This search finds the strain along [010] under uniaxial stress that brings the volume per atom of MgZn2CdO4 (Amm2) to 13.429 Å³, with a tolerance of 0.006 Å³. All runs were done with r2SCAN+D3(BJ) in VASP. For this question, the choice is limited to -0.75, 0, +0.75 and +1.5 %, since those are the only settings at which runs are possible.

The first run, at 0 %, gives 13.345 Å³.
At this point the result is too low. It is known that stretching a crystal usually gives it more volume. Following that, the next run uses +0.75 %, and the value there is 13.388 Å³.
A straight line through the last two runs reaches the target at about +1.47 %. The nearest available setting is +1.5 %, which gives 13.429 Å³.
This falls inside the tolerance, so no further runs are needed. In total the search took three runs.